Our goal here: a lattice parameter a of 4.8345 Å for PbO2 (rutile), within 0.0040 Å, by choosing the right share of Pb replaced by Hf. All runs are done with PBEsol0 in the unnamed code. Calculations are limited to this set: 0, 25, 50, 75 and 100 %.

Starting at 100 %, we obtain 4.8040 Å. The first run used the setting at one end of the range, and its result was too low. That leaves only the settings on one side, so the next run uses 75 %, which gives 4.8325 Å. That is close enough to 4.8345 Å, and the search ends after two runs.